Using the unnamed code with PBE, we search for the biaxial strain in the (001) plane at which Na3SbSe4 (I-43m) reaches a volume per atom of 27.86 Å³, within 0.07 Å³. Calculations are available only at the following settings: -2.4, -1.2, 0, +1.2 and +2.4 %.

We start at -2.4 % and obtain 26.42 Å³.

The value so far is too low. Since stretching a crystal usually gives it more volume, the next setting should lie on the side this indicates, so we try 0 %. It gives 27.08 Å³.

Taking the last two runs and joining them with a straight line, we expect the target at roughly +2.8 %. The closest available setting, +2.4 %, gives 27.90 Å³.

That is close enough to 27.86 Å³, and the search stops after three runs.